**The biaxial strain in the (0001) plane that gives HfTe2 (CdI2 type) a chosen Fermi velocity**

The task is to find a biaxial strain in the (0001) plane for HfTe2 (CdI2 type). At that biaxial strain in the (0001) plane, the Fermi velocity should be 5.42 ×10⁵ m/s, within 0.07 ×10⁵ m/s. Calculations with PBE+rVV10L in VASP 6.6.1 answer this. The settings at which a calculation may be performed are restricted to -2, -1, 0, +1 and +2 %.

The first run is at +2 %. It gives 4.05 ×10⁵ m/s. The first run used a setting at one end of the range. Its result was too low. Only settings on one side remain. The next run uses +1 %. It gives 4.37 ×10⁵ m/s. A linear estimate puts the target near -2.3 %. The nearest setting available is -2 %. There the result is 5.38 ×10⁵ m/s. The target is 5.42 ×10⁵ m/s, and this is within the tolerance. We stop here.